At which biaxial strain in the (001) plane does the maximum zone-centre phonon frequency without LO shift of SrLi2Ga2 (I4/mmm) come to 345.9 cm⁻¹, within 1.0 cm⁻¹? This was answered with PBEsol calculations in VASP. Runs were possible only at 0, +1, +2 and +3 %.

At +3 %, the first run gave 331.2 cm⁻¹.

The search opened at an extreme setting. The value there was under the target, so the next run moved inward to +1 %, which yielded 346.0 cm⁻¹.

This was close enough to 345.9 cm⁻¹ to end the search. In total it took two runs.